The question is which of 9 crystals that contain gallium has a minimum direct gap of 1.88 eV, within 0.06 eV. The minimum direct gap is calculated for one candidate at a time with LDA in GPAW. The following table lists the candidates together with the mean atomic mass of each, already known.

\begin{tabular}{lrr}
\hline
candidate & structure & mean atomic mass (u) \\
\hline
GaAlSb2 & P-4m2 & 85.06 \\
ZnGaPS & R3m & 49.53 \\
GaBP2 & P3m1 & 35.62 \\
GaN & NiAs type & 41.87 \\
GaSe & R3m & 74.35 \\
GaCuSe2 & I-42d & 72.80 \\
AlGa2In2As5 & Cm & 77.07 \\
AlGa2N3 & I-4m2 & 34.74 \\
ScGaAsP & R3m & 55.14 \\
\hline
\end{tabular}

The selection relies on a trend found earlier for crystals that contain gallium: a higher mean atomic mass mostly accompanies a smaller minimum direct gap.

The first candidate is ZnGaPS, whose minimum direct gap comes out as 1.72 eV.

Since the value is too low, the search moves to a lower mean atomic mass and takes GaN (41.87 u), which yields 1.92 eV.

With this result the search among the crystals is complete, after two runs.